The work function of films with (110) faces that contain cadmium: a search for a target value

Out of 8 films with (110) faces that contain cadmium, we look for a crystal whose work function comes to 3.9 eV, allowing 0.1 eV. Its work function is computed candidate by candidate with r2SCAN in VASP 6.6.1. The mean nearest-neighbour distance of every candidate is already known from earlier calculations, as the following table shows.

| candidate | crystal structure | film | mean nearest-neighbour distance (Å) |
|---|---|---|---|
| CaCdAu2(110) | Heusler | 7.3 Å | 2.93 |
| CdAg(110) | CsCl type | 9.4 Å | 2.91 |
| LiCdPtSn(110) | F-43m | 6.9 Å | 2.79 |
| ZnCdPt2(110) | P4/mmm | 4.1 Å | 2.70 |
| Li2CdGe(110) | Heusler | 9.0 Å | 2.78 |
| CdO(110) | rock salt | 5.0 Å | 2.31 |
| Cd(110) | I4/mmm | 13.6 Å | 2.92 |
| SrCd(110) | CsCl type | 8.4 Å | 3.43 |

Earlier results for films with (110) faces that contain cadmium show that those with a larger mean nearest-neighbour distance mostly have a smaller work function. This trend guides the choice of which candidate to try next. Taking ZnCdPt2(110) first, we obtain 4.7 eV. Being above the target, the result points toward a larger mean nearest-neighbour distance, so we calculate CaCdAu2(110) (2.93 Å) and find 3.6 eV. A linear estimate from the last two results places the target at a mean nearest-neighbour distance of roughly 2.87 Å. Among those left, CdAg(110), with 2.91 Å, is nearest, and its result is 4.3 eV. That result is too high, so a crystal with a larger mean nearest-neighbour distance comes next: Cd(110), whose mean nearest-neighbour distance is 2.92 Å. It gives 3.9 eV. With that, the search is over, since this crystal matches the target within the tolerance after four runs.